The Fermi velocity of crystals that contain nitrogen and the search for a wanted value

The aim of this search is to find which of 11 crystals that contain nitrogen has a Fermi velocity of 3.08 ×10⁵ m/s, within 0.20 ×10⁵ m/s. The Fermi velocity is calculated with r2SCAN+D3(BJ)-ATM in the unnamed plane-wave code for one candidate at a time. The following table collects the volume per atom of every candidate, taken from earlier calculations.

| candidate | structure | volume per atom (Å³) |
|---|---|---|
| TaNbN2 | P-6m2 | 10.6 |
| TiN | rock salt | 9.4 |
| Ta2CN | P3m1 | 13.4 |
| ZnGeN2 | P-6m2 | 12.7 |
| ZnSnN2 | P-6m2 | 14.6 |
| HfMoCN | P3m1 | 11.1 |
| Ti2CN | R-3m | 9.7 |
| ZnSiN2 | P-6m2 | 11.4 |
| HfN | rock salt | 11.5 |
| HfWCN | P3m1 | 11.1 |
| HfTiCN | P3m1 | 11.3 |

The choice was guided by a trend seen in earlier results for crystals that contain nitrogen, namely that a larger volume per atom mostly comes with a lower Fermi velocity. The first calculation is made for ZnGeN2 and gives 3.52 ×10⁵ m/s. As this is above the target, the next candidate is Ta2CN, whose volume per atom of 13.4 Å³ is larger. Its calculation yields 3.67 ×10⁵ m/s. The calculation for Ta2CN departs from the expected trend and moves away from the target. This indicates that other factors besides the volume per atom play a part. The search continues with the remaining candidates. With the result too high, ZnSnN2 is chosen next for its larger volume per atom of 14.6 Å³. It gives 2.99 ×10⁵ m/s. Since this lies within the tolerance, the crystal in question is the one sought, and the search stops after three runs.